Among 15 crystals that contain silicon, which one reaches a density of 3.26 g/cm³, within 0.40 g/cm³? We calculate the density with PET-OMAD-S in UPET 0.3.1, candidate by candidate.

For each candidate, the mean atomic mass is already known:

```
candidate              mean atomic mass (u)
SiSnPb2 (P3m1)                       140.30
CoIrSiGe (P2_1)                       87.97
CoPt3Si4 (P2_1/m)                     94.56
Ta6SiGe (Pm-3)                       148.30
Si2C (C2/m)                           22.73
Cd2SiGeN4 (P2_1)                      47.70
Pt3WSi4 (Pm)                         110.18
Si5GeC2 (P-42m)                       29.63
HfSiSnO6 (P2)                         46.81
TiPdSi (half-Heusler)                 60.79
Si3Sn4C (Pm)                          71.39
Si3Ge3N8 (C2)                         29.59
WSiAs (P4/nmm)                        95.62
LaAg3Si2 (P6/mmm)                     86.45
Si3GeC2 (C222)                        30.15
```

The trend holds within crystals that contain silicon. Earlier results link a higher mean atomic mass to a higher density in most cases. So the mean atomic mass guides the choice.

1. Starting with CoPt3Si4, we obtain 11.24 g/cm³.
2. The last result is too high. So the next candidate has a lower mean atomic mass: Si2C, at 22.73 u. It gives 2.88 g/cm³.

This is the crystal we wanted. No further candidates are needed.